The aim of this search is to identify, among 16 crystals that contain magnesium, one whose maximum instantaneous d-shell moment equals 1.177 μB to within 0.040 μB. Each candidate was calculated individually with w2dynamics at the PBEsol+DMFT level. The atomic positions and cell parameters used were those obtained from a previous r2SCAN relaxation. The calculations assume a paramagnet at 600 K.

The maximum lasting d-shell moment of each candidate, as known from earlier calculations, is listed in the table below.

```
candidate      structure  max. lasting moment of a d shell (μB)
Mg2ZnNiO4             Pm                                   1.90
MgCrN2          P6_3/mmc                                   0.10
MgVN2           P6_3/mmc                                   0.44
MgNiSb      half-Heusler                                   0.06
MgZr2Ti           P4/mmm                                   0.08
Mg3CuO4            Pm-3m                                   0.91
MgTiO3               R3c                                   0.03
Mg2CrMoN4          P-6m2                                   0.15
MgNbPt2           P4/mmm                                   0.10
MgZrTiO5          Cmc2_1                                   0.00
MgCu3O4            Pm-3m                                   0.92
MgNb2S4             Pnnm                                   0.05
Mg4Zn3NiO8          P3m1                                   1.91
MgTiSe3              R-3                                   0.02
Mg2CrMoN4          P-3m1                                   0.17
MgPd4O8             R-3m                                   1.69
```

Earlier results for crystals that contain magnesium show that those with a larger maximum lasting d-shell moment mostly have a larger maximum instantaneous d-shell moment, and this trend was used to guide the choice of candidates. Starting with MgPd4O8, the calculated maximum instantaneous d-shell moment is 1.770 μB. Being above the target, this result points to a smaller maximum lasting d-shell moment. MgVN2, with 0.44 μB, was therefore calculated next and gives 1.682 μB. This is too high, so a crystal with a smaller maximum lasting d-shell moment was chosen next: MgTiSe3, with a maximum lasting d-shell moment of 0.02 μB. It gives 1.440 μB. As the result exceeds the target, we turned to MgZrTiO5, whose maximum lasting d-shell moment is smaller (0.00 μB). The calculated value is 1.165 μB. This crystal is therefore the one sought, and the search ends here.